Choosing the biaxial strain in the (0001) plane that gives GaIn3O6 (R3) a wanted minimum direct gap

We want the biaxial strain in the (0001) plane at which GaIn3O6 (R3) has a minimum direct gap of 1.35 eV, give or take 0.01 eV. To find it we run PBE calculations with VASP 6.6.1. Keep in mind, though, that runs are possible at -2.4, -1.6, -0.8 and 0 % and nowhere in between.

Our opening run at 0 % yields 1.26 eV. An extreme setting was tried first, and its value is too low. The search therefore moves to the remaining side, starting with -1.6 %, which yields 1.33 eV. Drawing a straight line through the last two points puts the target near -2.06 %, so we go to -2.4 %, the closest available setting, and get 1.35 eV. That is within the tolerance of the target, so the search stops here.